### Finding the share of Mo replaced by W that gives TaMo3CN3 (P3m1) a chosen density

We want the share of Mo replaced by W at which TaMo3CN3 (P3m1) has a density of 13.1 g/cm³, with a tolerance of 0.3 g/cm³. Each run is a PBE calculation in the unnamed plane-wave code. The available settings are 0, 33.3, 66.7 and 100 %. Values between them cannot be run.

We start at 0 %. The result is 10.4 g/cm³. The result of the first run, made at the edge of the range of settings, was below the target. This leaves settings on one side only. Of these, 33.3 % is run next, with the result 12.1 g/cm³. A linear estimate from the last two runs puts the target near 53 %. We use the closest available setting, 66.7 %. It gives 13.8 g/cm³. Here the search stops without success. The closest result is 13.8 g/cm³, from 66.7 %. It is one of two neighbouring settings, 33.3 % and 66.7 %, whose results lie on either side of the target of 13.1 g/cm³. Neither is within the tolerance. A straight line between these two results meets the target at about 53 %.